# Locating the biaxial strain in the (001) plane at which ZrWMo (Imma) attains a given volume per atom

We seek the biaxial strain in the (001) plane at which the volume per atom of ZrWMo (Imma) equals 18.174 Å³ to within 0.010 Å³. The calculations use vdW-DF-C09 as implemented in SIESTA. Runs are limited to -0.5, 0, +0.5 and +1 %, and no intermediate settings are available.

At 0 %, the starting point, the result is 18.096 Å³. Physically, stretching a crystal usually gives it more volume. As the value so far is too low, the next run was made with +1 %, which yields 18.247 Å³. A straight line through the last two runs reaches the target at about +0.52 %. The nearest available setting is +0.5 %, which gives 18.172 Å³. The deviation from the target is now within the tolerance. In all, three runs were made.